Using PBEsol in VASP 6.6.1, we calculate the formation energy of 10 crystals of four elements one by one until one reaches -3.3081 eV/atom within 0.1000 eV/atom. The volume per atom of each candidate is known from earlier calculations:

\begin{tabular}{lr}
\hline
candidate & volume per atom (Å³) \\
\hline
GaIn4Sb2As3 (Cm) & 29.421 \\
MnWSeS (P3m1) & 14.998 \\
TaRuPb2O6 (Pmm2) & 12.783 \\
Zn2BeTeSe2 (P3m1) & 22.279 \\
Bi4P4Te3S3 (P2/m) & 24.702 \\
Zr2NbAlO8 (I-4) & 10.531 \\
Nb4FeRu3Sb4 (P-43m) & 18.615 \\
ZrTiSi3Ge (C2) & 15.472 \\
GaAgTeSe (Cc) & 26.969 \\
NaLaHf2O6 (Imm2) & 13.040 \\
\hline
\end{tabular}

For crystals of four elements, earlier results link a larger volume per atom mostly to a higher formation energy. The next candidate is chosen accordingly. TaRuPb2O6 comes first and gives -1.7038 eV/atom. Too high. We move to a smaller volume per atom and take Zr2NbAlO8 (10.531 Å³), which gives -3.2245 eV/atom. This crystal fits the target within tolerance, so the search stops here.